We want to find the biaxial strain in the (10-10) plane at which ZnCd2Hg3Te6 (P3m1) has a density of 6.90 g/cm³, with a tolerance of 0.01 g/cm³. To do this, we run Stillinger-Weber calculations in LAMMPS at several settings. The calculations can only be run at the following settings: 0, +1.2, +2.4 and +3.6 %.

To start, we try 0 %, which gives 6.99 g/cm³. The result so far is too high. Since stretching a crystal usually lowers its density, the next setting should lie on the side that corrects this, so we ran +1.2 %, which gave 6.90 g/cm³. That is close enough to the target of 6.90 g/cm³, and no further runs were needed. In total the search took two runs.